### Locating the strain along [0001] under uniaxial stress at which GeSn (wurtzite) reaches a set volume per atom

Find the strain along [0001] under uniaxial stress for which the volume per atom of GeSn (wurtzite) is 28.77 Å³, to within 0.04 Å³. The volume per atom comes from PBEsol calculations in the unnamed code. The available settings are -2.4, -1.2, 0, +1.2 and +2.4 %. There are no runs at any other setting.

The first calculation, at −2.4 %, yields 28.09 Å³.

Current value: too low. The physics says that stretching a crystal usually gives it more volume, so the next setting is 0 %, and it yields 28.54 Å³.

A linear estimate from the last two runs gives about +1.2 %. The closest available setting is +1.2 %, and it gives 28.75 Å³.

This lies within the tolerance of the target, and the search is done.